Finding a crystal with a set volume per atom among crystals of space group I-42d

The goal is a volume per atom of 24.09 Å³, to within 0.70 Å³, among 10 crystals of space group I-42d. Candidates are calculated one after another with PBEsol in VASP. The table gives the known mean atomic mass of every candidate.

```
candidate  mean atomic mass (u)
Zn2SiO4                    31.8
AlAgO2                     41.7
GaAlP2                     39.7
AlAgTe2                    97.5
AlAgSe2                    73.2
InAgS2                     71.7
B2TeC                      40.3
B2PN                       16.7
AlAgS2                     49.7
KGaTe2                     91.0
```

Earlier results for crystals of space group I-42d show that those with a higher mean atomic mass mostly have a larger volume per atom. This guides the choice of candidates.

We start with AlAgS2 and obtain 20.67 Å³. Too low, so next comes a crystal with a higher mean atomic mass: InAgS2, at 71.7 u. It gives 23.85 Å³. The crystal fits the target 24.09 Å³. The search is finished.